Setting the volume per atom of AlNi (CsCl type) by adjusting the biaxial strain in the (001) plane

This page records a search for the biaxial strain in the (001) plane at which the volume per atom of AlNi (CsCl type) comes to 12.09 Å³, with a tolerance of 0.01 Å³. All runs use CHGNet 0.3.0 in the chgnet package. The runs are restricted to 0, +0.75, +1.5 and +2.25 %. No other settings can be used.

We start at 0 %, which gives 12.02 Å³. The current value is too low. It is known that stretching a crystal usually gives it more volume, so +0.75 % is the sensible next step. The run at +0.75 % gives 12.04 Å³. A straight line through the last two runs reaches the target at about +2.63 %. The nearest available setting is +2.25 %, which gives 12.17 Å³. On a straight line through the two most recent points, the target would be met at about +1.33 %. The closest available setting, +1.5 %, gives 12.09 Å³. That is close enough to the target of 12.09 Å³, and the search stops after four runs.